Selection from crystals that contain tantalum by formation energy

Which of 11 crystals that contain tantalum has a formation energy of -1.332 eV/atom, within 0.100 eV/atom? To answer this, the formation energy was calculated for one candidate at a time with r2SCAN in VASP. Listed below is the mean nearest-neighbour distance for each candidate, as known from earlier calculations.

| candidate | mean nearest-neighbour distance (Å) |
|---|---|
| TaNb2VO10 (Cm) | 1.86 |
| Y2TaNbO8 (P2) | 1.97 |
| La2LuTaO7 (Cmmm) | 2.15 |
| YTaNi2Sn2 (R3m) | 2.55 |
| TaNbAsP (Pc) | 2.56 |
| Ta2Nb3V2C7 (R3m) | 2.18 |
| TaNbW2S2O6 (Cm) | 2.05 |
| TaNiB2 (Pnma) | 2.01 |
| Ta2Nb2N5 (Cm) | 2.11 |
| Ta4Nb2O15 (Cm) | 1.93 |
| TaRuWC (P-6m2) | 2.29 |

Among crystals that contain tantalum, a larger mean nearest-neighbour distance has mostly gone with a higher formation energy in earlier results, and the choice of candidates follows this trend.

1. The search opens with YTaNi2Sn2, whose formation energy comes out at -0.535 eV/atom.
2. The value lies above the target. The search therefore moves to TaRuWC, whose mean nearest-neighbour distance of 2.29 Å is smaller, and obtains -0.215 eV/atom.
3. The result for TaRuWC moved away from the target, contrary to the rule of thumb, so the mean nearest-neighbour distance is evidently not all that counts. As the value is above the target, Ta2Nb2N5 is chosen next for its smaller mean nearest-neighbour distance of 2.11 Å, and it gives -1.297 eV/atom.

This crystal is therefore the one sought, and the search ends here.